### Mean nearest-neighbour distance of GaInSb2 (P3m1) as a function of strain along [11-20] under uniaxial stress

The question is which strain along [11-20] under uniaxial stress gives GaInSb2 (P3m1) a mean nearest-neighbour distance of 2.7225 Å, allowing 0.0007 Å. It is settled by MACE-MPA-0 calculations in MACE. Runs exist for -3.6, -2.4, -1.2 and 0 % only.

The search begins at -1.2 %, with a result of 2.7277 Å.

At this point the value is too high. From physics, stretching a crystal usually moves its atoms apart, so -2.4 % comes next, with a result of 2.7227 Å.

Here the result is close enough to 2.7225 Å to fall within the tolerance, which ends the search.